Which of 12 crystals of space group R-3m has a minimum direct gap of 3.2 eV, within 0.1 eV? The minimum direct gap is calculated for one candidate at a time with LDA in CP2K 2026.2. The crystal structures were relaxed with PBEsol before these calculations. For each candidate, the table gives the known mean atomic mass.

```
candidate   mean atomic mass (u)
Na4TiSiF12                  22.0
Pb5TeSe4                   147.9
Pb5Te2S3                   138.7
Sc3InN4                     38.2
LaSb5O12                    52.2
ZnSiN2                      30.4
NaSbTe2                    100.0
AlAgO2                      41.7
Y6ScInN8                    50.3
InTlS2                      95.8
Na4HgP2                     50.6
RbYO2                       51.6
```

Among crystals of space group R-3m, a higher mean atomic mass has mostly gone with a smaller minimum direct gap in earlier results, and the search uses this as a guide. Starting with RbYO2, the calculation gives 3.5 eV. For InTlS2, chosen for its higher mean atomic mass of 95.8 u after a result that was too high, the calculation gives 0.9 eV. A straight line through the last two results puts the target at a mean atomic mass of about 56.7 u. Of the candidates left, LaSb5O12 comes nearest (52.2 u), and it gives 3.1 eV. The target of 3.2 eV is met within the tolerance by this crystal, and no further candidates are needed.